## Finding the pressure that gives Rb2SrSnIBr5 (Pmmm) a chosen lattice parameter c

For Rb2SrSnIBr5 (Pmmm), the lattice parameter c depends on the pressure. We look for the setting that gives 11.472 Å, within 0.020 Å, using PBEsol in GPAW 26.7.0. The available settings are limited to 0, 0.5, 1 and 2 GPa. Other settings cannot be computed.

The search begins at 2 GPa, and this run gives 11.329 Å. Here the result is too low. Since pressure usually shortens the lattice parameters, we can tell where to look rather than guess. The next run uses 1 GPa, and it yields 11.473 Å. We are now within the tolerance, and the search is complete.